Worked exercise: finding the biaxial strain in the (100) plane that gives YSc4GaN6 (Cm) a chosen density

Our target is a density of 4.87 g/cm³ for YSc4GaN6 (Cm), with a tolerance of 0.01 g/cm³. The quantity to vary is the biaxial strain in the (100) plane. Calculations are done with PET-OMat-S in UPET. The allowed settings are -0.5, 0, +0.5 and +1 %, and no others.

Start with a run at 0 %. This gives 4.91 g/cm³.

The value so far is too high. We know that stretching a crystal usually lowers its density. This tells us which side to search. The next setting is +0.5 %, and it gives 4.87 g/cm³. This lies within the tolerance, so we are done.